The task is to find the biaxial strain in the (001) plane at which SiGe6Sn (Cm) has an in-plane stress of 2.239 GPa, to within 0.300 GPa. The calculations use PET-OMAD-S in UPET 0.3.1. The data set covers the settings -3, -1.5, +1.5 and +3 % and no others.

A first calculation at −1.5 % yields −1.811 GPa. The value so far is too low. Since more stretching needs more tensile stress, the next setting to try is +3 %, which gives 3.087 GPa. Since the target falls between the values at −1.5 % and +3 %, we try +1.5 %, which lies between them, and obtain 1.648 GPa. The target of 2.239 GPa lies between the results for +1.5 % and +3 %, which are neighbouring settings, but neither result is within the tolerance. The closer of the two is +1.5 %, at 1.648 GPa. A straight line between the two results reaches the target at about +2.1 %.